For NiPdGe2 (Pmn2_1), the task is to locate the strain along [001] under uniaxial stress that gives a mean nearest-neighbour distance of 2.4076 Å, with a tolerance of 0.0006 Å. The runs are done with PBEsol in VASP. The calculations can only be run at the following settings: -1, 0, +1 and +2 %.

The first run, at 0 %, gives 2.4060 Å. Our current result is too low. We know from physics that stretching a crystal usually moves its atoms apart. This points to +2 % as the next setting, and the calculation gives 2.4116 Å. From a straight line through the two latest points, the target should lie near +0.6 %. The closest setting available, +1 %, yields 2.4088 Å. The search therefore ends without a setting that reaches the target within the tolerance. The results for 0 % and +1 %, which sit next to each other in the range, bracket the target of 2.4076 Å, but both lie outside the tolerance. The best we can report is +1 %, with 2.4088 Å, and a linear interpolation places the target at roughly +0.6 %.